The question addressed is which biaxial strain in the (0001) plane gives BN (P6_3/mmc) a minimum direct gap of 4.88 eV to within 0.01 eV. The answer comes from a series of HSE06@PBE calculations in GPAW 26.7.0. These calculations start from structures relaxed in a preceding step with rVV10. The available settings are -1, -0.5, 0, +0.5 and +1 %, and runs at any other setting are not possible.

The first run, at 0 %, gives 4.92 eV. This is too high, and a single run does not show which way the setting should move, so a second run follows at -1 %. It gives 5.00 eV. Following a straight line through the previous two runs, the target should lie near +0.50 %. The nearest setting that can be used is +0.5 %, and it yields 4.88 eV. This meets the target within the allowed tolerance, and the search ends with three runs in total.